## Searching among crystals of two elements for a given density

In this exercise we look among 13 crystals of two elements for one with a density of 8.409 g/cm³, within 0.500 g/cm³. The density is calculated for one candidate at a time with MS2 in GPAW 26.7.0. Below you find the mean atomic mass of each candidate, taken as known before the search starts.

| candidate | mean atomic mass (u) |
|---|---|
| AlAs (NiAs type) | 51.0 |
| Rh2P (antifluorite) | 78.9 |
| InPd (CsCl type) | 110.6 |
| Ga2Au (antifluorite) | 112.1 |
| Mg2Sn (antifluorite) | 55.8 |
| TaIr (P4/mmm) | 186.6 |
| AlN (wurtzite) | 20.5 |
| NbGe2 (P6_222) | 79.4 |
| TlCl (CsCl type) | 119.9 |
| WC (NiAs type) | 97.9 |
| GaN (zinc blende) | 41.9 |
| SiO2 (P4_12_12) | 20.0 |
| RuGe (CsCl type) | 86.8 |

Earlier results for crystals of two elements show that those with a higher mean atomic mass mostly have a higher density, and we use this to guide the choice of candidates.

We start with TaIr, whose density comes out as 19.919 g/cm³. Since we are above the target, the next candidate should have a lower mean atomic mass. We choose NbGe2, whose mean atomic mass is 79.4 u, and get 8.323 g/cm³. That makes this crystal the one sought, and no further candidates need to be checked.